### Searching crystals that contain magnesium for a target bulk modulus

Candidates from a set of 14 crystals that contain magnesium are calculated one at a time with r2SCAN in the unnamed code, until one shows a bulk modulus of 49.61 GPa within 5.00 GPa.

We collect the volume per atom of the candidates, taken from earlier calculations, in the following table.

```
candidate	structure	volume per atom (Å³)
LaMg2Ge2	P-3m1	25.15
MgSnN2	P3m1	14.03
Mg2Zn2SeS3	P3m1	21.91
Mg2SiSnO6	R3	9.95
Mg2ZnO3	P2_1/m	9.43
MgZnS2	P3m1	21.13
Mg2SiGeO6	R3	9.22
Mg2AsH	P4/mmm	16.10
MgBe7C4	P-43m	7.55
MgCd2Se2S	I-4m2	26.79
Mg6Se5S	R3	25.66
Mg2ZnCdO4	Pm	12.84
Mg2VO3	C2/m	9.48
LiMg7	P-6m2	22.13
```

For crystals that contain magnesium, earlier results link a larger volume per atom to a lower bulk modulus in most cases, which directs the search.

A first calculation for Mg2SiGeO6 gives 199.24 GPa. This is too high, so we turn to a crystal with a larger volume per atom: MgCd2Se2S, with 26.79 Å³, gives 53.52 GPa. This crystal is the one sought, and the search ends.